Which of these 8 crystals that contain antimony has a maximum atomic spin moment of 3.03 μB? We accept anything within 0.20 μB and check candidates one by one with PBE+U calculations in VASP. Earlier calculations give us the volume per atom of every candidate, as listed here:

| candidate | structure | volume per atom (Å³) |
|---|---|---|
| SrEu2BiSb4 | I4/mcm | 32.52 |
| VMn6SbO12 | C2/m | 10.90 |
| CrBiSbO5 | P-1 | 14.33 |
| Mn3SbO4F3 | R3 | 22.47 |
| GdMnSb3 | Pbcm | 24.25 |
| VAgSbO4 | P4_322 | 13.85 |
| Eu2Zr2Si3Sb5 | P-4m2 | 24.59 |
| Eu2Zn5Sb | Cmcm | 22.43 |

Earlier results for crystals that contain antimony show that those with a larger volume per atom mostly have a larger maximum atomic spin moment, and we use this to guide the choice.

The first candidate is SrEu2BiSb4, which gives 6.75 μB. Too high. Mn3SbO4F3, whose volume per atom is 22.47 Å³, is smaller in volume per atom and gives 4.62 μB. A straight line through the two latest results crosses the target at a volume per atom of about 14.97 Å³. So we pick CrBiSbO5, with 14.33 Å³, and get 2.92 μB. This result is close enough to 3.03 μB, which makes it the crystal we were after.